This entry seeks the pressure at which Si4Ge2Sn3C5 (Cm) has a lattice parameter c of 10.03 Å. A deviation of 0.01 Å is accepted. The runs use PBE in GPAW. Each run must use one of the settings 0, 1.5, 3 and 4.5 GPa.

A first calculation at 3 GPa yields 10.07 Å. The result up to now is too high. The relevant fact is that pressure usually shortens the lattice parameters. This points toward 4.5 GPa. At 4.5 GPa the value is 10.03 Å. This is close enough to the target. No further runs are needed.